The question is which of 10 crystals that contain gallium has an isotopically pure lattice thermal conductivity at 300 K of 50 W/(m K), within 4 W/(m K). The isotopically pure lattice thermal conductivity at 300 K is calculated with PET-MAD-S 1.6 in UPET, one candidate at a time. For each candidate, the Debye temperature had already been calculated. These values are as follows.

| candidate | structure | elastic Debye temperature (K) |
|---|---|---|
| ScGaN2 | P3m1 | 520.1 |
| GaIn2As2P | I-4m2 | 275.6 |
| GaIn6Sb7 | R3m | 201.6 |
| GaAgSe2 | I-42d | 201.2 |
| GaIn5Sb6 | P3m1 | 198.1 |
| AlGa2As3 | I-4m2 | 338.7 |
| Al4GaSb5 | I-4 | 261.8 |
| GaIn5P6 | P3m1 | 302.9 |
| GaBP2 | P-4m2 | 623.9 |
| GaB3P4 | P-43m | 782.7 |

The choice was guided by earlier results for crystals that contain gallium, in which a higher Debye temperature usually accompanied a higher isotopically pure lattice thermal conductivity at 300 K.

The search begins with GaIn2As2P, which gives 22 W/(m K). Too low a value calls for a higher Debye temperature, so AlGa2As3, with 338.7 K, follows and gives 33 W/(m K). As the value is below the target, ScGaN2 is chosen next for its higher Debye temperature of 520.1 K, and it gives 50 W/(m K). Its result meets the target of 50 W/(m K) within the tolerance, which identifies it as the crystal sought.